# The biaxial strain in the (001) plane at which CaHfNi2C2 (P-4m2) attains a prescribed density of states near the Fermi level

The aim is to find the biaxial strain in the (001) plane at which the density of states near the Fermi level of CaHfNi2C2 (P-4m2) reaches 0.391 states/eV per atom within 0.006 states/eV per atom. Each run uses LDA in VASP. Only the settings -3, -2, -1 and 0 % are available for calculation.

The search starts at 0 %, which gives 0.478 states/eV per atom. A value that is too high at the end of the range leaves only one direction open. This was the case for the first run. The next run used -2 %. The calculation gave 0.407 states/eV per atom. The last step moved toward the target without reaching it. Going further, the run at -3 % gives 0.377 states/eV per atom. The search stops at the neighbouring settings -3 % and -2 %. The target of 0.391 states/eV per atom lies between the two results. Neither of them is within the tolerance. We report -3 % as the closest, with 0.377 states/eV per atom. A straight-line estimate between the two gives about -2.5 %.

All runs described above are collected in the following table in chronological order.

| strain (%) | DOS within 0.2 eV of the Fermi level (states/eV per atom) |
|---|---|
| 0 | 0.478 |
| -2 | 0.407 |
| -3 | 0.377 |